Selecting from crystals of space group I4/mcm by their formation energies

The task is to find, among 10 crystals of space group I4/mcm, one whose formation energy is -1.00 eV/atom within 0.10 eV/atom. Candidates are calculated one by one with LDA, using GPAW. The table below lists the mean atomic mass of each candidate, which is already known.

```json
[
  {"candidate": "CaTiO3", "mean atomic mass (u)": 27.2},
  {"candidate": "ScInSe2", "mean atomic mass (u)": 79.4},
  {"candidate": "KAuCl4", "mean atomic mass (u)": 63.0},
  {"candidate": "MnSi2", "mean atomic mass (u)": 37.0},
  {"candidate": "Na2Au", "mean atomic mass (u)": 81.0},
  {"candidate": "CuAu2", "mean atomic mass (u)": 152.5},
  {"candidate": "MgTiO3", "mean atomic mass (u)": 24.0},
  {"candidate": "PbTiO3", "mean atomic mass (u)": 60.6},
  {"candidate": "YGaO3", "mean atomic mass (u)": 41.3},
  {"candidate": "NaInSe2", "mean atomic mass (u)": 73.9}
]
```

Within crystals of space group I4/mcm, earlier results show the formation energy mostly rising as the mean atomic mass does, so that a higher mean atomic mass points to a higher formation energy. This guides the selection.

We begin with CaTiO3, which gives -3.51 eV/atom. This is too low, so a crystal with a higher mean atomic mass comes next: Na2Au, with 81.0 u. It gives -0.26 eV/atom. Drawing a straight line through the last two points, one expects the target at a mean atomic mass of roughly 68.8 u. The nearest remaining crystal is NaInSe2, with 73.9 u, which yields -0.78 eV/atom. This is too high, so a crystal with a lower mean atomic mass comes next: KAuCl4, with 63.0 u. It gives -1.06 eV/atom. Since this falls within the tolerance, the search is complete and this crystal is the answer.